## Finding a crystal with a wanted surface energy among films with (010) faces that contain molybdenum

Which of the 9 films with (010) faces that contain molybdenum reaches a surface energy of 3.11 J/m², within 0.07 J/m²? We answer this by calculating candidates one at a time with PBEsol in VASP 6.6.1.

Below are the values of mean nearest-neighbour distance for all candidates, as obtained in earlier calculations.

\begin{tabular}{lrrr}
\hline
candidate & crystal structure & film & mean nearest-neighbour distance (Å) \\
\hline
W5Mo(010) & Cmmm & 8.9 Å & 2.667 \\
ZrIr2MoSi2(010) & Pmc2\_1 & 14.5 Å & 2.465 \\
WMo3(010) & Cmmm & 6.7 Å & 2.650 \\
MnMo(010) & Cmmm & 12.7 Å & 2.540 \\
WMoO5(010) & Amm2 & 7.5 Å & 1.864 \\
WMo3Si8(010) & Immm & 7.8 Å & 2.522 \\
TaW2Mo(010) & Cmm2 & 9.0 Å & 2.702 \\
WMo(010) & Cmmm & 8.9 Å & 2.655 \\
HfMoAs4(010) & Cm & 5.0 Å & 2.536 \\
\hline
\end{tabular}

A useful guide comes from earlier results for films with (010) faces that contain molybdenum: where the mean nearest-neighbour distance is larger, the surface energy is mostly higher as well.

1. The search begins with W5Mo(010), with a surface energy of 3.49 J/m².
2. The target lies lower, so we went to a crystal with a smaller mean nearest-neighbour distance: MnMo(010), at 2.540 Å, which gives 2.88 J/m².
3. Too low. We therefore moved to a larger mean nearest-neighbour distance and took WMo3(010), with 2.650 Å. It yields 3.27 J/m².

The search has ended without a match. Taken together, the results so far and the rule that guided the search place the wanted crystal at mean nearest-neighbour distance between 2.540 Å and 2.650 Å, but none of the untried candidates falls in that range. The nearest result came from WMo3(010), at 3.27 J/m².